Which of 12 crystals of space group P3m1 that contain chlorine has a density of 2.743 g/cm³, within 0.100 g/cm³? We answer this by calculating one candidate at a time with PET-MAD-S 1.6 in UPET. We already know the mean atomic mass of all candidates, as listed here.

```
candidate   mean atomic mass (u)
Ca2BiCl                    81.15
K3BiSbCl9                  54.79
Mg2PCl                     28.76
Ca2PCl                     36.65
Cu2ICl                     72.36
Ca2AsCl                    47.63
Na2InBr2Cl                 59.34
Na3BiSbCl9                 51.34
Cd4BiAsCl2                100.56
Ca2SbCl                    59.34
Li2BrCl                    32.31
Ag2ICl                     94.52
```

For crystals of space group P3m1 that contain chlorine, earlier results indicate that the density is mostly higher when the mean atomic mass is higher. The next candidate is chosen with this in mind. The first calculation, for Ca2AsCl, gives 2.642 g/cm³. The result is below the target. We therefore choose a candidate with a higher mean atomic mass, namely Na3BiSbCl9 (51.34 u), and obtain 2.507 g/cm³. Contrary to the rule of thumb, Na3BiSbCl9 took us further from the target. The mean atomic mass evidently does not decide everything, and the search goes on. We are below the target and go to a higher mean atomic mass: the calculation for K3BiSbCl9, with a mean atomic mass of 54.79 u, yields 2.783 g/cm³. This value matches the target of 2.743 g/cm³, so the crystal is the one sought, and we stop here.